## Finding the pressure that gives PbBi2Te4 (I-4m2) a set mean nearest-neighbour distance

Task: find the pressure at which the mean nearest-neighbour distance of PbBi2Te4 (I-4m2) reaches 3.053 Å within 0.010 Å, using MACE-MPA-0 calculations in MACE. The search is restricted to the settings 0, 1.5, 3 and 6 GPa.

At 6 GPa: 3.033 Å. Because pressure usually brings the atoms closer together, a value that is too low calls for 1.5 GPa. Result: 3.103 Å.

Since the target falls between 1.5 GPa and 6 GPa, the run at 3 GPa follows and gives 3.083 Å. Result: no setting found. 3.053 Å falls between the values for 3 GPa and 6 GPa. Closest: 6 GPa (3.033 Å). Straight-line estimate: about 4.8 GPa.